# Finding the share of P replaced by As that gives MoP (WC type) a target lattice parameter a

Problem: find the share of P replaced by As for which the lattice parameter a of MoP (WC type) is 3.28 Å, within 0.01 Å. Method: calculations with r2SCAN, carried out in the unnamed plane-wave code. We are restricted to runs at 0, 33.3, 66.7, 83.3 and 100 %.

Starting at 0 %, we obtain 3.24 Å. Next comes 66.7 %, which gives 3.31 Å. It is chosen because the first run, made at the extreme setting, gave a value that was too low, so only settings on the opposite side are left to try. From a straight line through the two latest points, the target should be near 38 %. At 33.3 %, the nearest possible setting, we get 3.28 Å. The search is therefore complete after three runs, with the result within the tolerance.

The runs described so far are summarised in the following table, in the order they were made.

```
share replaced (%)  a (Å)
0                    3.24
66.7                 3.31
33.3                 3.28
```